Using r2SCAN in VASP, we determined the biaxial strain in the (001) plane required for the mean nearest-neighbour distance of SiGeSn2 (P-4m2) to equal 2.621 Å within 0.002 Å. Runs are available at 0, +1.2, +2.4 and +3.6 % and at no other settings.

At +3.6 %, the initial run gave a value of 2.659 Å. It is known that stretching a crystal usually moves its atoms apart. With the current value too high, the search moved to +1.2 %, where the result was 2.633 Å. A linear estimate based on the last two runs places the target near +0.1 %. We therefore calculated at 0 %, the closest available setting, and obtained 2.620 Å. The result is within the tolerance, and no further runs were needed. In total the search took three runs.

All of the runs discussed so far are collected in the following table, in the sequence in which they were performed.

<table>
<tr><th>strain (%)</th><th>mean nearest-neighbour distance (Å)</th></tr>
<tr><td>3.6</td><td>2.659</td></tr>
<tr><td>1.2</td><td>2.633</td></tr>
<tr><td>0</td><td>2.620</td></tr>
</table>